### Tuning the strain along [001] under uniaxial stress to reach a chosen density in Ba2ZrHfO6 (P4/mmm)

Here is the question. At which strain along [001] under uniaxial stress does the density of Ba2ZrHfO6 (P4/mmm) reach 7.220 g/cm³, within 0.005 g/cm³? We answer it with PBEsol calculations in VASP. Nothing between the listed points is computed. The available settings are 0, +0.75, +1.5 and +2.25 %.

Start with 0 %. The value comes out at 7.319 g/cm³.

The value came out too high. What we know is that stretching a crystal usually lowers its density. So +1.5 % is the sensible next step. It gives 7.253 g/cm³.

A linear estimate from the last two points puts the target near +2.25 %. We run at +2.25 %, the closest available setting. That gives 7.220 g/cm³.

This is close enough to 7.220 g/cm³. We are done, after three runs.